A target density of states near the Fermi level among crystals that contain cobalt

The aim is to find, among 10 crystals that contain cobalt, a crystal whose density of states near the Fermi level is 0.464 states/eV per atom within 0.040 states/eV per atom. We calculate one candidate after another, using LDA in Elk 10.4.9. We took the crystal structures as relaxed beforehand with PBEsol.

The table below lists the known mean atomic mass of each candidate.

| candidate | structure | mean atomic mass (u) |
|---|---|---|
| Zr2CoCu | Pm | 76 |
| NbAlCoRu | P4mm | 70 |
| AlGaCo2 | Heusler | 54 |
| AlCo | CsCl type | 43 |
| CoSe | NiAs type | 69 |
| TaAlCoRu | P4mm | 92 |
| CoSi | zinc blende | 44 |
| CoAg | WC type | 83 |
| CoNi3 | P6_3/mmc | 59 |
| Co2NiSi6 | P-3m1 | 38 |

Within crystals that contain cobalt, earlier results show the mean atomic masses and densities of states near the Fermi level mostly rising together, with a higher mean atomic mass usually meaning a higher density of states near the Fermi level. This is what guides our choice.

1. The first candidate is TaAlCoRu, and its density of states near the Fermi level comes out as 0.577 states/eV per atom.
2. The result is above the target, so we pick a crystal with a lower mean atomic mass. CoAg, at 83 u, gives 2.705 states/eV per atom.
3. For CoAg the result moved the wrong way, against the rule of thumb, which shows that the mean atomic mass does not settle everything. The search continues. To bring the result down, we choose Co2NiSi6, whose mean atomic mass is lower at 38 u. The calculation gives 0.229 states/eV per atom.
4. A straight line through the last two results puts the target at a mean atomic mass of about 42 u. Of the candidates left, AlCo comes nearest (43 u), and it gives 0.426 states/eV per atom.

Its value matches the target of 0.464 states/eV per atom within the tolerance, so this is the crystal the search was meant to find.